This search varies the biaxial strain in the (0001) plane for Si2GeC (R3m) until its density comes within 0.009 g/cm³ of 3.739 g/cm³. Each run uses PBE in VASP. Runs are possible only at -1.6, -0.8, 0, +0.8 and +1.6 %.

We start at 0 % and get 3.806 g/cm³. With the value too high, the search turns to +0.8 %, because stretching a crystal usually lowers its density. The run gives 3.764 g/cm³.

A straight line through the last two results puts the target at roughly +1.28 %. At +1.6 %, the nearest setting available, the value is 3.718 g/cm³. +0.8 % and +1.6 % sit next to each other in the list of settings. Their results enclose 3.739 g/cm³, but each misses it by more than the tolerance. The search stops here with +1.6 % as the closest, at 3.718 g/cm³. A straight line between the two points crosses the target near +1.23 %.